Among 9 crystals that contain phosphorus, we look for an effective electron mass of 0.412 mₑ, within 0.020 mₑ. Calculations with rSCAN in VASP test the candidates one after another. The geometry was not relaxed here. That step used r2SCAN beforehand.

We start from earlier calculations. They give the following minimum direct gap for the candidates.

```json
[
  {"candidate": "Al2Ga2SbP3", "structure": "Pm", "minimum direct gap (eV)": 0.9},
  {"candidate": "Al5GaP4N2", "structure": "Cm", "minimum direct gap (eV)": 0.7},
  {"candidate": "In3AsP2", "structure": "I-4m2", "minimum direct gap (eV)": 0.7},
  {"candidate": "Ga5As3P2", "structure": "Imm2", "minimum direct gap (eV)": 1.4},
  {"candidate": "Ga2InAs2P", "structure": "Imm2", "minimum direct gap (eV)": 0.9},
  {"candidate": "AlPO4", "structure": "Pnma", "minimum direct gap (eV)": 6.6},
  {"candidate": "Ga6SbAsP4", "structure": "C222", "minimum direct gap (eV)": 1.1},
  {"candidate": "GaPO4", "structure": "Pnma", "minimum direct gap (eV)": 4.7},
  {"candidate": "InPO4", "structure": "Pnma", "minimum direct gap (eV)": 3.8}
]
```

The choice is guided by earlier results. In crystals that contain phosphorus, a larger minimum direct gap mostly comes with a larger effective electron mass.

The search begins with AlPO4. It gives 0.466 mₑ. Too high. We move to a smaller minimum direct gap and pick GaPO4 (4.7 eV). The result is 0.433 mₑ. The linear estimate is a minimum direct gap of about 3.5 eV. Nearest among the rest is InPO4, with 3.8 eV. Its result is 0.410 mₑ. It meets the tolerance. This crystal is the answer, found after three runs.